## A target bulk modulus among crystals that contain aluminium

Which of 12 crystals that contain aluminium has a bulk modulus of 167.4 GPa, within 6.0 GPa, is determined by calculating the bulk modulus for one candidate at a time with LDA in VASP 6.6.1. The volume per atom of each candidate is known from earlier calculations and is listed below.

```
candidate              volume per atom (Å³)
LiAlGe (half-Heusler)                  17.3
YSc2AlN4 (P4/mmm)                      11.3
AlBSbN (R3m)                           14.2
AlSe (rock salt)                       19.4
VAlO4 (Cmcm)                           10.5
AlRu (P2_13)                           13.5
Al3Co (Cu3Au type)                     13.0
Al2SbAs (R3m)                          25.6
AlGaIn2N4 (Pm)                         12.7
YAl3N4 (Pm-3m)                         10.1
Al5SbAs3P (R3m)                        23.2
Al2InBSb4 (Pm)                         26.7
```

Earlier results for crystals that contain aluminium show that those with a larger volume per atom mostly have a lower bulk modulus. For crystals that contain aluminium, this is used to guide the choice. A value of 63.5 GPa is calculated for the first candidate, LiAlGe. With the result too low, YAl3N4 is calculated next, as its volume per atom of 10.1 Å³ is smaller. The value obtained is 223.3 GPa. A linear estimate from the last two results places the target at a volume per atom near 12.6 Å³. The closest remaining candidate is AlGaIn2N4, at 12.7 Å³, which yields 170.8 GPa. This result is close enough to 167.4 GPa, and the crystal is taken as the one sought. In total, three runs were made.